Aim of these runs: find the biaxial strain in the (100) plane at which the density of NiPtGe2 (Pm) comes to 11.50 g/cm³ within 0.02 g/cm³. Method: PBEsol, program: VASP 6.6.1. The settings available to me are -2.4, -1.2, 0, +1.2 and +2.4 %, and no others.

Starting point: 0 %, giving 11.27 g/cm³. The value so far is too low. Since stretching a crystal usually lowers its density, I moved to -2.4 %, which gives 11.49 g/cm³. This is close enough to 11.50 g/cm³, and the search ends.